# Finding a target band gap among crystals that contain cadmium

A band gap of 0.97 eV, within 0.06 eV, is looked for among 12 crystals that contain cadmium. Candidates are calculated singly with PBE in Quantum ESPRESSO. The formation energy of each candidate, known from earlier calculations, is listed in the table below.

```
candidate,formation energy (eV/atom)
CdPbF4 (P4/mmm),-2.263
MgZn2CdSn2O8 (Pm),-1.583
MgCdTe2 (I-42d),-0.663
Cd4Se3S (Cm),-0.619
Mg2Cd (antifluorite),0.033
CdNi2Cu2Ge (P-6m2),0.019
MgZnCd2Te4 (I-4),-0.554
Zn4CdSe5 (I-4m2),-0.679
ZnCd3O4 (C2/m),-1.028
CdNiSe2 (R3m),-0.256
Cd6TeSeS4 (C222),-0.589
CdHgSeS (P3m1),-0.377
```

Among crystals that contain cadmium, a higher formation energy has mostly been found together with a smaller band gap in earlier results. The choice of the next candidate was guided by this.

1. CdNiSe2 is calculated first, and its band gap comes out as 0.00 eV.
2. With the result below the target, ZnCd3O4 is calculated next, as its formation energy of -1.028 eV/atom is lower. This yields 0.00 eV.
3. Too low a value is found, so the search moves to a lower formation energy. For MgZn2CdSn2O8, with -1.583 eV/atom, 0.97 eV is obtained.

The search is complete at this point. The crystal sought is this one, found after three runs.